**Adjusting the biaxial strain in the (001) plane to set the volume per atom of Al7Cu (C2/m)**

The question here is at which biaxial strain in the (001) plane the volume per atom of Al7Cu (C2/m) reaches 15.3 Å³, within 0.1 Å³. We answer it with r2SCAN calculations in VASP. We can run the calculation at -3.6, -2.4, -1.2 and 0 %, and at no other setting.

The first run, at -1.2 %, gives 15.0 Å³. The result so far is too low, and stretching a crystal usually gives it more volume. On that basis the search continues with 0 %, which returns 15.3 Å³. That is close enough to the target of 15.3 Å³, and the search stops after two runs.